The aim was to find, among 12 films that contain selenium, a crystal whose ionisation energy is 6.013 eV to within 0.040 eV. Each candidate was calculated separately using PBE+D3 in CP2K 2026.2. The geometries used here come from an earlier relaxation with PBEsol.

For each candidate, the band gap from earlier calculations is as follows.

| candidate | crystal structure | film | band gap (eV) |
|---|---|---|---|
| Li2Ga2Se3S(010) | Cm | 7.9 Å | 1.4 |
| Hg2SeS(11-20) | P3m1 | 4.3 Å | 1.6 |
| LaBiSe2O(100) | P4/nmm | 8.2 Å | 0.7 |
| Zn2SeS(11-20) | P3m1 | 7.8 Å | 2.5 |
| Cd2TeSe(11-20) | R3m | 4.5 Å | 2.0 |
| Zn2Cd2TeSe3(010) | Cm | 8.4 Å | 1.7 |
| CdHgTeSe(11-20) | R3m | 8.9 Å | 1.0 |
| Mg2Zn2TeSe3(11-20) | – | 8 Å, Te at the surface | 2.2 |
| Hg6Te5Se(010) | Cm | 13.7 Å | 0.3 |
| MgZnSe2(11-20) | – | 8 Å, Se at the surface | 2.3 |
| Mg2Zn2Se3O(11-20) | – | 8 Å, O at the surface | 1.7 |
| InCuSe2(110) | I-42d | 8.2 Å | 0.7 |

Among films that contain selenium, a larger band gap has generally gone together with a higher ionisation energy in earlier results. The selection here is guided accordingly.

The calculation for Mg2Zn2TeSe3(11-20), the first candidate, gives 5.806 eV.

That is too low, so the next candidate should have a larger band gap: Zn2SeS(11-20), at 2.5 eV. It gave 5.979 eV.

This crystal is accordingly the one that was being looked for, and no further candidates need to be examined.